Finding the strain along [001] under uniaxial stress for a set uniaxial stress in W3Mo5N8 (C2/m)

The task is to find the strain along [001] under uniaxial stress that brings the uniaxial stress of W3Mo5N8 (C2/m) to 7.962 GPa, within 0.900 GPa. Each run uses PET-OMat-S in UPET. Only the settings -2, -1, +1 and +2 % are available for this search.

Starting at +1 %, the calculation gives 4.494 GPa. The value so far is too low. Since more stretching needs more tensile stress, the search moves to +2 %, which gives 8.436 GPa. This lies within the tolerance, so the search stops here.